Here it is shown how one of 10 crystals that contain copper can be found with a mean nearest-neighbour distance within 0.010 Å of 2.507 Å. Each calculation is made with PET-OMat-S in UPET 0.3.1 and covers a single candidate. The following table lists the mean atomic mass of each candidate, which is already known.

<table>
<tr><th>candidate</th><th>structure</th><th>mean atomic mass (u)</th></tr>
<tr><td>Cu3Ir</td><td>Cmmm</td><td>95.71</td></tr>
<tr><td>AlCuRu</td><td>Imma</td><td>63.87</td></tr>
<tr><td>Ti2CoCu</td><td>P4/nmm</td><td>54.55</td></tr>
<tr><td>MgCuP</td><td>P6_3/mmc</td><td>39.61</td></tr>
<tr><td>KNbCu2Se4</td><td>Ama2</td><td>71.87</td></tr>
<tr><td>AlGaNi2Cu2Ru2</td><td>P4mm</td><td>67.92</td></tr>
<tr><td>InCu2Au</td><td>P4/mmm</td><td>109.72</td></tr>
<tr><td>NiCu2SnSe4</td><td>I-4</td><td>77.55</td></tr>
<tr><td>LiCuO</td><td>I4/mmm</td><td>28.83</td></tr>
<tr><td>Nb2CuIr</td><td>Pmm2</td><td>110.39</td></tr>
</table>

In earlier results for crystals that contain copper, crystals with a higher mean atomic mass mostly showed a larger mean nearest-neighbour distance. Candidates are therefore picked with this trend in mind.

First, InCu2Au is calculated, and a value of 2.774 Å is found. This result is too high, so a crystal with a lower mean atomic mass is chosen next: NiCu2SnSe4, whose mean atomic mass is 77.55 u. It gives 2.396 Å. A straight line through the last two results puts the target at a mean atomic mass of about 87.00 u. Of the remaining candidates, Cu3Ir comes nearest, with 95.71 u, and gives 2.509 Å. The target, 2.507 Å, is met within the tolerance, so the search ends with this crystal after three runs.